On the dependence of the lattice parameter c of BAs (wurtzite) on share of As replaced by P

For BAs (wurtzite), we seek the share of As replaced by P that brings the lattice parameter c to 5.342 Å, allowing a deviation of 0.010 Å. The values come from unnamed-code calculations with HSE06. Calculations are available at 0, 25, 50, 75 and 100 % and at no other settings.

The search opens with a run at 25 %, which gives 5.488 Å.

Because one result cannot indicate the direction, and this one lies above the target, a second point at 75 % is calculated. It comes out at 5.348 Å.

Here the result agrees with the target of 5.342 Å to within the tolerance, and the search closes after two runs.